For Al4TeSe2S (P3), we look for the biaxial strain in the (0001) plane that gives a mean nearest-neighbour distance of 2.4310 Å, accepting a deviation of 0.0020 Å. The runs are done with VASP at the PBE+D3(BJ) level. No settings other than -1, 0, +1 and +2 % can be used for a run.

The first run, at +1 %, gives 2.4407 Å. Known from physics: stretching a crystal usually moves its atoms apart. With the current value too high, the search moves to −1 % and obtains 2.4209 Å. The last two runs, joined by a straight line, point to roughly 0.0 %. At 0 %, the nearest setting available, the result is 2.4306 Å. This lies within the tolerance around the target of 2.4310 Å, so the search ends after three runs.